Locating the biaxial strain in the (0001) plane that yields a desired mean nearest-neighbour distance for ZrHfN2 (P-6m2)

The aim is a mean nearest-neighbour distance of 2.241 Å (tolerance 0.002 Å) for ZrHfN2 (P-6m2), to be reached by varying the biaxial strain in the (0001) plane. Calculations use PET-MAD-S 1.6 in UPET. The accessible settings are restricted to -3.6, -2.4, -1.2 and 0 %.

A first calculation at 0 % returns 2.269 Å.

The value obtained so far is too high. It is known that stretching a crystal usually moves its atoms apart, so the search moves to −2.4 % and obtains 2.241 Å.

No further adjustment is required, as this result meets the tolerance.